Finding the thickness of a film with (001) faces that gives Fe (bcc) its target net spin moment per atom

We want the thickness of a film with (001) faces at which the net spin moment per atom of Fe (bcc) comes to 2.31 μB, give or take 0.02 μB. Calculations with PBEsol in GPAW 26.7.0 should tell us. The choice is restricted to the settings we can actually run, which are 4.2, 7, 9.8 and 12.5 Å.

First up is 4.2 Å, giving 2.74 μB. Run one was already at the end of the range, and the value was too high. That leaves one direction to go, so the next run used 9.8 Å. Result: 2.37 μB.

The last step went the right way but not far enough, so we go further, to 12.5 Å. It gives 2.30 μB. The search ends here, since this is within the tolerance. Total: three runs.